For 11 crystals that contain tin, the task is to find one whose maximum zone-centre phonon frequency without LO shift equals 723 cm⁻¹ within 20 cm⁻¹, by calculating the maximum zone-centre phonon frequency without LO shift of single candidates in SIESTA with revPBE. The volume per atom of each candidate is known from earlier calculations and is listed below.

| candidate | structure | volume per atom (Å³) |
|---|---|---|
| Ca2ZrSnO6 | P4/mmm | 14.18 |
| SnSiO4 | F-43m | 23.66 |
| Mg2Sn | antifluorite | 27.03 |
| CdSnSeS | Pmm2 | 33.56 |
| ZnSnAs2 | I-42d | 27.79 |
| Sn3N4 | P6_3/m | 17.81 |
| MgSnN2 | P3m1 | 15.08 |
| Ca3SnO | Pm-3m | 23.35 |
| HfSnO4 | Cmmm | 13.05 |
| SnSiO3 | cubic perovskite | 10.45 |
| Cu2ZnSnS4 | I-4 | 21.43 |

Earlier results for crystals that contain tin show that those with a larger volume per atom mostly have a lower maximum zone-centre phonon frequency without LO shift. This is used to guide the choice of candidates.

The search begins with MgSnN2, giving 627 cm⁻¹. As the last result is too low, HfSnO4, with a smaller volume per atom (13.05 Å³), was calculated next and gave 724 cm⁻¹. The result lies within the tolerance, and the crystal is taken as the one that was looked for.